Which of 12 crystals of space group P4mm has a formation energy of −2.4188 eV/atom, within 0.1000 eV/atom? The formation energy is calculated for one candidate at a time, with PBE in SIESTA 5.4.2.

Each candidate has a known mean nearest-neighbour distance. These values come from earlier calculations and are listed below.

| candidate | mean nearest-neighbour distance (Å) |
|---|---|
| CsLa2AsC | 2.870 |
| Ti2ZnPt | 2.706 |
| TiAlIrRu | 2.632 |
| LiNbO3 | 1.946 |
| ZrTiPb2O6 | 2.091 |
| Ca2Li2SbAs | 2.754 |
| Hf2Si2PCl | 2.644 |
| KNbSO2 | 2.203 |
| Fe3PdPt | 2.623 |
| Zn4SnTe4Se | 2.850 |
| MnCu3Sb2 | 2.665 |
| NiCu2Ag | 2.528 |

A rule from earlier results applies to crystals of space group P4mm. Those with a larger mean nearest-neighbour distance mostly have a higher formation energy. So the mean nearest-neighbour distance guides the choice.

The first candidate is LiNbO3. Its formation energy comes out at −2.5693 eV/atom. This falls short. A larger mean nearest-neighbour distance should help, so ZrTiPb2O6 is tried. Its mean nearest-neighbour distance is 2.091 Å, its result −2.4599 eV/atom. This is within the tolerance. It is the crystal we were looking for.